This section looks for an electronic permittivity of 3.70 among 11 crystals with the fluorite structure, with a tolerance of 0.09. Calculations use PBE in Quantum ESPRESSO 7.5 and are done one by one. The table below lists the minimum direct gap of each candidate from earlier calculations.

| candidate | minimum direct gap (eV) |
|---|---|
| BaBr2 | 4.753 |
| SrF2 | 6.945 |
| BeF2 | 7.293 |
| SrH2 | 2.917 |
| SrBr2 | 4.530 |
| ZrO2 | 3.751 |
| SrCl2 | 5.522 |
| CaF2 | 7.393 |
| MgF2 | 6.802 |
| CaCl2 | 4.876 |
| SiO2 | 2.051 |

Earlier data on crystals with the fluorite structure show a trend. A larger minimum direct gap mostly comes with a lower electronic permittivity. SrF2 is calculated first. The electronic permittivity is 2.22. The result falls short of the target. We move to SrBr2, with a smaller minimum direct gap of 4.530 eV, and get 3.27. The linear estimate for the minimum direct gap is about 3.541 eV. ZrO2 comes closest among the remaining candidates, at 3.751 eV. Result: 5.81. The search ends without a match. Based on the results so far and the search rule, the wanted crystal should have a minimum direct gap between 3.751 eV and 4.530 eV. No untried candidate falls in that range. The closest result was for SrBr2, at 3.27.